Target: a mean nearest-neighbour distance of 2.202 Å for Zr3Hf2O10 (R-3m), within 0.001 Å. The setting varied is pressure, and each run uses PBE in SIESTA. No settings other than 0, 2, 4, 6 and 8 GPa are available for calculation.

First run: 2.208 Å at 0 GPa. So far the value is too high. It is known that pressure usually brings the atoms closer together. Accordingly, 4 GPa is tried next and gives 2.197 Å. The straight line through the two most recent runs meets the target at about 2.2 GPa. At 2 GPa, the nearest setting, the result is 2.202 Å. This is within the tolerance, so the search ends.